Which of 11 crystals that contain sulfur has a Debye temperature of 138 K, within 10 K? The Debye temperature is calculated with PET-OMat-S in UPET, one candidate at a time.

Each candidate's mean atomic mass is known beforehand and is shown in the following table.

| candidate | structure | mean atomic mass (u) |
|---|---|---|
| Cd4HgSe4S | R3m | 99.8 |
| In2SeS | Pmn2_1 | 85.2 |
| Li6Sb2Se5S | P1 | 50.9 |
| Hg5Te4S | I4/mmm | 154.5 |
| ScAl3Ga4S12 | R3 | 39.5 |
| Zn4Be2Se3S3 | Cm | 51.1 |
| Cd5PbS6 | C2/m | 80.1 |
| Zn4TeSe2S | P3m1 | 72.4 |
| Al2NiS4 | C2/m | 34.4 |
| Zn3Si2GeC3S3 | P31m | 38.1 |
| MgNi4S6 | R-3 | 41.0 |

Since earlier results for crystals that contain sulfur show that those with a higher mean atomic mass mostly have a lower Debye temperature, the mean atomic mass of each candidate offered a guide to where its Debye temperature would lie.

ScAl3Ga4S12 is calculated first. Its Debye temperature is 383 K. The result is too high. Turning to a higher mean atomic mass, the next candidate is Cd4HgSe4S (99.8 u), which gives 178 K. This is too high, so a crystal with a higher mean atomic mass is next: Hg5Te4S, whose mean atomic mass is 154.5 u. It gives 142 K. The search ends here, as this crystal is the one that was looked for.